The task here is to find the biaxial strain in the (001) plane at which the volume per atom of ScTaMo2 (P2/m) comes to 17.66 Å³, within 0.03 Å³. We answer it by calculation with PBE in CP2K 2026.2. We are restricted to the settings -2, -1, 0, +1 and +2 %, since these are the only ones for which calculations can be run.

We begin at 0 % and obtain 17.50 Å³. It helps here to recall that stretching a crystal usually gives it more volume. The value obtained so far is too low, so the next run uses +2 %, on the side this indicates, and yields 17.82 Å³. A straight line through the last two runs reaches the target at about +1.0 %. The nearest setting available is +1 %, which gives 17.66 Å³. The target of 17.66 Å³ is thus met within the tolerance, and the search ends.